It is to be determined at which strain along [001] under uniaxial stress the transverse strain of GeSiC2 (P-4m2) reaches -0.114 %, within 0.030 %. This is answered by calculations with PBEsol in Quantum ESPRESSO 7.5. No setting other than -1, -0.5, +0.5 and +1 % can be used in a run.

The first run is made at -0.5 % and gives 0.132 %. So far the result is too high. It is known that a crystal that is stretched in one direction usually shrinks across it. The search is therefore moved to +1 %, and -0.254 % is obtained. A linear estimate places the target at about +0.46 %. Since +0.5 % is the nearest setting available, the next run is made there, with a result of -0.129 %. The target is thereby met within the tolerance, so no further runs are made.